# Setting the volume per atom of HfTi6C7 (R-3m) by varying the biaxial strain in the (0001) plane

We look for the biaxial strain in the (0001) plane that brings the volume per atom of HfTi6C7 (R-3m) to 10.09 Å³, allowing a tolerance of 0.03 Å³. The calculations use PBE in VASP 6.6.1. Calculations are available only at -4.5, -3, -1.5 and 0 %, so the answer has to be one of these settings.

At 0 %, the starting point, the result is 10.53 Å³. −1.5 % is the next choice: the value is too high, and stretching a crystal usually gives it more volume. It yields 10.30 Å³. Fitting a straight line to the last two runs puts the target at about −2.9 %. We take −3 %, as close as we can get, and find 10.08 Å³. This is within the tolerance, so the search ends here.